# The share of In replaced by Al at which In2TeSe (single layer) reaches a target formation energy

We ask at which share of In replaced by Al the formation energy of In2TeSe (single layer) reaches −0.63 eV/atom, within 0.01 eV/atom. We answer this with PET-MAD-S 1.6 calculations in UPET 0.3.1. Calculations are available only at 0, 33.3, 66.7, 83.3 and 100 %.

Our first run uses 66.7 % and returns −0.60 eV/atom. The first value is too high. To learn which way to move, we run at 0 %. This gives −0.55 eV/atom.

The previous step increased the distance to the target. We therefore try 83.3 % on the other side. The result is −0.61 eV/atom. The previous step helped but did not reach the target. We extend to 100 %, which gives −0.63 eV/atom. The search is complete after four runs, as this result lies within the tolerance.

The following table records each run in the sequence in which it was carried out.

```
share replaced (%)  formation energy (eV/atom)
66.7                                     −0.60
0                                        −0.55
83.3                                     −0.61
100                                      −0.63
```